**Search for the pressure that yields a specified change in volume per atom in GaTlTeSe (P4mm)**

The question addressed here is which pressure yields a change in volume per atom of -9.26 % for GaTlTeSe (P4mm), within 0.60 %. It is answered by PET-OMAD-S calculations in UPET 0.3.1. The set of settings for which runs are possible is limited to 2, 4, 6 and 8 GPa.

The initial run is performed at 2 GPa and gives -4.54 %. A value that was too high was obtained at the extreme setting used first, so that only one side of the range was left to be searched. The calculation with 6 GPa gave -10.81 %. The target lies between the results at 2 GPa and 6 GPa, so the next calculation is carried out at 4 GPa, giving -7.98 %. The results for 4 GPa and 6 GPa, two adjacent settings, lie on either side of -9.26 %, and both lie outside the tolerance. 4 GPa gives the closest value, -7.98 %. A linear estimate between the two results places the target at about 4.9 GPa.